The task: find the pressure at which LaB6 (Pm-3m) has a volume per atom of 9.5 Å³, give or take 0.2 Å³. Each trial is a PBEsol calculation run in the unnamed plane-wave code. Keep in mind that results can be obtained for 0, 1.8, 18 and 45 GPa only, so those are the settings we can check.

The first run, at 0 GPa, gives 10.1 Å³. The current value is too high, and pressure lowers the volume per atom. Both together point to 1.8 GPa as the next setting. Running it gives 10.0 Å³. A straight line through the last two runs reaches the target at about 10.8 GPa. The nearest available setting is 18 GPa, and it gives 9.2 Å³. No setting meets the target. The neighbouring settings 1.8 GPa and 18 GPa give results on either side of 9.5 Å³, yet both miss the tolerance. Of the two, 18 GPa comes closest with 9.2 Å³. Drawing a straight line between them, we would expect the target at about 11.9 GPa.

The runs described above are summarised below, from first to last.

| pressure (GPa) | volume per atom (Å³) |
|---|---|
| 0 | 10.1 |
| 1.8 | 10.0 |
| 18 | 9.2 |